The pressure at which the maximum zone-centre phonon frequency without LO shift of NiCl2 (R-3m) reaches 268.96 cm⁻¹, within 2.00 cm⁻¹, was determined from PET-OMat-S+D3(BJ) calculations performed with UPET. The search is limited to the values 0, 1.5, 3 and 4.5 GPa, at which calculations can be performed.

A value of 262.38 cm⁻¹ resulted from the initial run at 0 GPa. The first run was performed at an end of the range of settings and fell short of the target. The remaining candidates therefore lay on one side only, and the calculation was repeated with 1.5 GPa, giving 269.58 cm⁻¹. Agreement within the tolerance was thereby reached after two runs, and the search was ended.